Searching elemental crystals for a chosen maximum zone-centre phonon frequency without LO shift

The search covers 10 elemental crystals, looking for one with a maximum zone-centre phonon frequency without LO shift of 243 cm⁻¹, within 5 cm⁻¹. Each candidate is calculated separately with SCAN in VASP.

The following table lists the mean nearest-neighbour distance of the candidates, known from earlier calculations.

| candidate | structure | mean nearest-neighbour distance (Å) |
|---|---|---|
| Sn | diamond | 2.8394 |
| Se | P3_121 | 2.3782 |
| Al | hcp | 2.8000 |
| Rh | hcp | 2.6613 |
| Ag | hcp | 2.8901 |
| Te | P3_121 | 2.8754 |
| Ti | hcp | 2.8568 |
| Si | diamond | 2.3491 |
| Ge | diamond | 2.4611 |
| Mg | hcp | 3.1586 |

The search is guided by earlier results for elemental crystals, in which a larger mean nearest-neighbour distance usually came with a lower maximum zone-centre phonon frequency without LO shift.

The search starts with Sn, whose maximum zone-centre phonon frequency without LO shift turns out to be 183 cm⁻¹. The value is below the target, so the next choice is Rh, with a smaller mean nearest-neighbour distance of 2.6613 Å, and it gives 241 cm⁻¹. The value lies within the tolerance, which makes this crystal the answer to the search.